### On the strain along [1-100] under uniaxial stress at which Al2O3 (R-3c) attains a prescribed volume per atom

The question is at which strain along [1-100] under uniaxial stress the volume per atom of Al2O3 (R-3c) reaches 8.48 Å³, to within 0.01 Å³. Calculations with LAMMPS at the rigid-ion Morse level are used to answer it. Calculations are, however, available only at 0, +1.5, +3 and +4.5 %, so the answer must be drawn from these settings alone.

The calculation at +1.5 % returns 8.39 Å³. +3 % is the setting taken next. The reasoning is straightforward: the value is at present too low, and stretching a crystal usually gives it more volume. At +3 % the calculation gives 8.45 Å³. Since the previous step fell short, the setting is advanced to +4.5 %, where the result is 8.50 Å³. Thus no available setting reproduces the target of 8.48 Å³ to within the tolerance. It lies between the values obtained for the adjacent settings +3 % and +4.5 %. The closer is +4.5 %, with 8.50 Å³, and interpolating in a straight line between the two gives about +3.9 %.